At which thickness of a film with (010) faces does the net spin moment per atom of FeNiB2 (Amm2) reach 0.358 μB, within 0.006 μB? PBE calculations in SIESTA 5.4.2 answer this. The answer is limited to the computed settings, which are 4.4, 5.8, 7.3 and 8.7 Å.

Starting at 4.4 Å, the run gives 0.473 μB. A value above the target at the end of the range leaves only one direction open. The run with 5.8 Å comes next and gives 0.391 μB.

Since the last step fell short in the right direction, the search moves on to 7.3 Å. The result is 0.381 μB. The change was in the right direction but too small. A run further on, at 8.7 Å, gives 0.359 μB. This meets the target: at 8.7 Å the result is 0.359 μB, after four runs.